At which biaxial strain in the (001) plane does WP2 (Cmc2_1) have a volume per atom of 14.25 Å³, within 0.04 Å³? Calculations with MS-B86bl in VASP provide the answer. It is worth keeping in mind that the runs are limited to a fixed set of settings, namely -2, -1, 0, +1 and +2 %.

A first calculation at 0 % yields 14.63 Å³. Our current result is too high. We know from physics that stretching a crystal usually gives it more volume. This points to −1 % as the next setting, and the calculation gives 14.44 Å³. Drawing a straight line through the last two results, we expect the target near −2.0 %. We run the closest available setting, −2 %, and obtain 14.25 Å³. With this value inside the tolerance, the search is complete after three runs.